Goal: find, among 16 crystals that contain indium, one with a formation energy of −1.7223 eV/atom (±0.0800 eV/atom). Each candidate is calculated in turn with SevenNet-l3i5+D3(BJ) in SevenNet. The volume per atom of every candidate is already known from previous calculations:

```
candidate            volume per atom (Å³)
AlGa2InSb4 (Cm)                    29.914
GaInSe2 (Cm)                       27.059
GaIn5SbAs5 (Cm)                    28.546
Al4In4Sb4As3P (R3m)                28.546
Ga2InN3 (P6_3mc)                   12.881
InBN2 (P-4m2)                      10.109
CuInS2 (I-42d)                     20.892
Sc2GaInO6 (R3)                     11.598
GaInN2 (P3m1)                      13.588
In3As2P (C2)                       27.583
GaInSe2 (R3m)                      26.908
ScGaIn2O6 (P-6m2)                  12.402
Al4Ga3InN8 (P1)                    11.399
GaIn3O6 (R3)                       12.183
InAlN2 (P-6m2)                     12.580
In2SeS (R3m)                       28.328
```

Going by past results for crystals that contain indium, those with a larger volume per atom mostly show a higher formation energy, and the candidate is chosen accordingly.

Starting with Sc2GaInO6: −2.6607 eV/atom. Too low. A larger volume per atom should help, so the next candidate is CuInS2, with a volume per atom of 20.892 Å³. It gives −0.5459 eV/atom. Linear estimate: the target sits at a volume per atom near 15.722 Å³. Of the remaining candidates, GaInN2 (13.588 Å³) is closest, giving −0.2530 eV/atom. GaInN2 breaks the rule of thumb and moves away from the target. The volume per atom isn't everything. Since the value is too high, the next candidate is GaIn3O6, whose volume per atom is smaller (12.183 Å³). Result: −1.6928 eV/atom. That is the one, so no further candidates need to be checked.